I wanted to find which of 12 films with (110) faces has a surface energy of 0.604 J/m², within 0.050 J/m², calculating the surface energy for one candidate at a time with r2SCAN+D4 in the unnamed code. The mean nearest-neighbour distance of each candidate is known from earlier calculations and is listed below.

```
candidate,crystal structure,film,mean nearest-neighbour distance (Å)
Cd2SeS(110),I-42d,8.4 Å,2.5168
CdSiBi2(110),I-42d,11.5 Å,2.7168
MgF2(110),rutile,9.8 Å,1.9411
In(110),fcc,9.8 Å,3.2051
ZnCdO2(110),P4/mmm,4.5 Å,2.1323
Cu2SiS3(110),Cmc2_1,16.3 Å,2.1519
Mg3ZnO4(110),P4/mmm,6.3 Å,2.0913
MgZnO2(110),P4/mmm,17.0 Å,2.1078
Ag2O3(110),Fdd2,16.2 Å,1.9808
BeTe(110),zinc blende,5.9 Å,2.3868
CdTe(110),zinc blende,11.7 Å,2.7910
MgO(110),rock salt,7.5 Å,2.0297
```

Among films with (110) faces, earlier results indicate that a larger mean nearest-neighbour distance usually comes with a lower surface energy. This tells me which candidate to try. I started with CdSiBi2(110) and obtained 0.450 J/m². The result is below the target. Next came Cd2SeS(110), with a smaller mean nearest-neighbour distance of 2.5168 Å, which gave 0.490 J/m². By a linear estimate from the last two results, the target corresponds to a mean nearest-neighbour distance near 1.9468 Å. The closest candidate left is MgF2(110), at 1.9411 Å. It gave 0.878 J/m². The two latest results, joined by a straight line, point to a mean nearest-neighbour distance of roughly 2.3477 Å. I chose BeTe(110), whose mean nearest-neighbour distance of 2.3868 Å is closest, and got 0.572 J/m². This is the crystal the search was meant to find, and no further candidates need checking.